For ZrHfTi2Si4 (Pmmm), the pressure is varied until the lattice parameter c reaches 7.511 Å, within 0.008 Å. Each value comes from PBEsol in VASP. The calculations can be run at 0, 5, 10 and 20 GPa and at no other settings.

At 5 GPa, the calculation gives 7.555 Å. Pressure usually shortens the lattice parameters. With the value so far too high, the search continues at 10 GPa, which yields 7.510 Å. That meets the target of 7.511 Å: at 10 GPa, the result is 7.510 Å, after two runs. Exactly 7.511 Å would need about 9.89 GPa, interpolated from the runs.